Among 14 crystals of space group Cmmm, the crystal with a minimum direct gap of 2.914 eV, within 0.100 eV, was searched for by calculating candidates individually with PBE+D3(BJ) in VASP 6.6.1. The table below gives the formation energy of every candidate as known from previous calculations.

```
candidate  formation energy (eV/atom)
LiScBr4                       -1.8542
BeCdH2F2                      -1.1542
TaSbF8                        -2.6735
AlCuBr4                       -0.8984
LiInBr4                       -1.2539
LiGaBr4                       -1.1813
LiAlBr4                       -1.4069
TaSbCl8                       -1.0750
NbSbF8                        -2.6606
AuBiBr4                       -0.5897
ZnCdH2F2                      -0.9086
TaPF8                         -2.5265
TaBiF8                        -2.7463
TiSnF8                        -2.8260
```

The selection relied on a trend seen in earlier results for crystals of space group Cmmm, in which a higher formation energy usually accompanies a smaller minimum direct gap. We began with BeCdH2F2, for which the minimum direct gap was calculated to be 3.246 eV. To lower the value, a candidate with a higher formation energy was selected. AlCuBr4, with -0.8984 eV/atom, gave 0.546 eV. A straight line through the last two results places the target at a formation energy of about -1.1227 eV/atom. Of the remaining candidates, TaSbCl8 (-1.0750 eV/atom) comes closest, and it gave 1.178 eV. On the basis of the results obtained so far and the rule that guided the search, the sought crystal should have a formation energy between -1.1542 eV/atom and -1.0750 eV/atom. None of the untried candidates falls within this range. The closest value found was that of BeCdH2F2, at 3.246 eV.